### Crystals of space group R3m screened for a target maximum zone-centre phonon frequency without LO shift

One candidate at a time, PET-OMat-S calculations in UPET 0.3.1 are used to find which of 12 crystals of space group R3m reaches a maximum zone-centre phonon frequency without LO shift of 490.3 cm⁻¹, to within 20.0 cm⁻¹. Values of mean nearest-neighbour distance for the candidates are known from earlier calculations and are given in the following table.

| candidate | mean nearest-neighbour distance (Å) |
|---|---|
| AlCu3Ag | 2.592 |
| MgAl4As4Se | 2.485 |
| Si5Sn3 | 2.519 |
| AlInCdO4 | 2.017 |
| Si9Sn | 2.383 |
| Li2Zn2AsP | 2.515 |
| WSi4C5 | 1.908 |
| Si6GeC7 | 1.900 |
| AlGaSbN | 2.145 |
| GaInBiP | 2.534 |
| MgHg4Te2Se3 | 2.735 |
| Be3Cd2TeS4 | 2.250 |

The selection was guided by earlier results for crystals of space group R3m, according to which those with a larger mean nearest-neighbour distance mostly have a lower maximum zone-centre phonon frequency without LO shift.

Si6GeC7 is calculated first: 907.4 cm⁻¹. Since the result is too high, MgAl4As4Se follows, its mean nearest-neighbour distance being larger at 2.485 Å. It gives 378.8 cm⁻¹. A straight line through the last two results puts the target at a mean nearest-neighbour distance of about 2.362 Å. Of those left, Si9Sn comes nearest (2.383 Å) and gives 494.4 cm⁻¹. This matches the target within the tolerance, and the search ends with this crystal.